Calculations with PBEsol in Quantum ESPRESSO 7.5 serve to establish the thickness of a film with (110) faces at which NiSi2 (fluorite) attains a surface energy of 1.457 J/m², within 0.007 J/m². The available runs are restricted to the settings 3.8, 7.6, 11.4 and 15.2 Å.

A first calculation at 15.2 Å gives 1.312 J/m². Because the initial run was made at the extreme setting and its value was too low, the search could continue in one direction only. At 7.6 Å the value is 1.328 J/m².

The last change went the right way but fell short, so the next run is made further on, at 3.8 Å. It gives 1.460 J/m². This lies within the tolerance, and the search is complete after three runs.